**Finding the pressure at which HfSiC2 (P6_3mc) has a given mean nearest-neighbour distance**

We want the mean nearest-neighbour distance of HfSiC2 (P6_3mc) to be 1.927 Å, within 0.002 Å. The question is which pressure gives this. Calculations with PET-OMAD-S in UPET answer it. Only the following settings can be computed: 0, 2.5, 5, 7.5 and 10 GPa.

At 0 GPa, the first calculation gives 1.951 Å.

We have a value that is too high. It is known that pressure usually brings the atoms closer together. This points to 5 GPa as the next setting. That run gives 1.934 Å.

A straight line through the last two runs reaches the target at about 7.1 GPa. The nearest setting available is 7.5 GPa. It gives 1.926 Å.

The target of 1.927 Å is reached within the tolerance. The search ends after three runs.